## Tuning of the minimum direct gap of GaAlAs2 (P3m1) by pressure

The pressure at which the minimum direct gap of GaAlAs2 (P3m1) reaches 1.496 eV within 0.030 eV is sought. It is determined by G0W0@PBE calculations with VASP. The calculations were based on structures previously relaxed with PBEsol. Results can be obtained at 0, 2, 4 and 8 GPa and at no intermediate or additional settings.

The first run, at 2 GPa, gives 1.648 eV.

Since the result is too high and one run does not show the direction, 8 GPa is tried next. The result is 2.005 eV.

A straight line through the last two runs reaches the target at about -0.6 GPa. The nearest available setting is 0 GPa, which gives 1.488 eV.

Since the target is reached within the tolerance, the search is complete.